Search for the share of As replaced by P that gives GaAs (zinc blende) a target bulk modulus

Sought: the share of As replaced by P at which the bulk modulus of GaAs (zinc blende) reaches 64.61 GPa, within 0.80 GPa. This is answered by calculations with MACE-MPA-0 in MACE 0.3.16. Runs are restricted to the settings 0, 25, 50, 75 and 100 %.

The search begins at 50 %, which gives 76.10 GPa. The value is too high, and the direction to go is not yet clear. A second run at 100 % gives 80.20 GPa.

Since the last step led away from the target, the search turns back. At 0 %, the result is 64.61 GPa. The target is reached within the tolerance, and the search is stopped.